Aim: among 14 crystals that contain yttrium, find one with a Young's modulus of 52 GPa, within 10 GPa. Candidates are calculated one by one with PET-MAD-S 1.6 in UPET.

Candidates and their mean nearest-neighbour distance from prior calculations:

\begin{tabular}{lrr}
\hline
candidate & structure & mean nearest-neighbour distance (Å) \\
\hline
Y2InN3 & I4/mmm & 2.35 \\
YN & P6\_3/mmc & 2.32 \\
Y3Si2F & P-4m2 & 2.61 \\
YSc3GaN5 & R3m & 2.24 \\
Y3TlP4 & Pm-3m & 2.85 \\
Ca2Y2Sb2C & P-6m2 & 2.77 \\
YGa2InN4 & P3m1 & 2.03 \\
Y3Sc2InN6 & P3m1 & 2.35 \\
ThY & P4/mmm & 3.52 \\
Y2Nb2SeSN4 & P-6m2 & 2.21 \\
Y2ScInN4 & Cm & 2.32 \\
Y2PdPtBi2 & R3m & 2.88 \\
YAl3In2N6 & P3m1 & 2.17 \\
LaYP2 & P4/mmm & 2.94 \\
\hline
\end{tabular}

The choice of candidate relies on earlier results for crystals that contain yttrium, in which a larger mean nearest-neighbour distance mostly came with a lower Young's modulus.

1. Run 1: LaYP2. Result 131 GPa.
2. A larger mean nearest-neighbour distance should lower the result. Candidate ThY (3.52 Å) gives 55 GPa.

ThY meets the target with 55 GPa, after two runs.